**On the share of Ti replaced by Sn at which BaTiO3 (R3m) attains a set density**

The share of Ti replaced by Sn is to be found at which BaTiO3 (R3m) has a density of 6.85 g/cm³, within 0.06 g/cm³. Calculations are done with MACE-MPA-0 in MACE 0.3.16. Only the settings 0, 25, 50, 75 and 100 % can be used for runs.

A first run at 0 % gives 5.74 g/cm³.

The result from the first run, made at one end of the settings, is too low. The search is thus confined to one side, and 50 % follows. The value obtained is 6.36 g/cm³.

A straight line through the two latest results meets the target at about 90 %. The setting 100 % is taken as nearest and gives 6.89 g/cm³.

This result lies within the tolerance, so no further runs are needed. Total: three runs.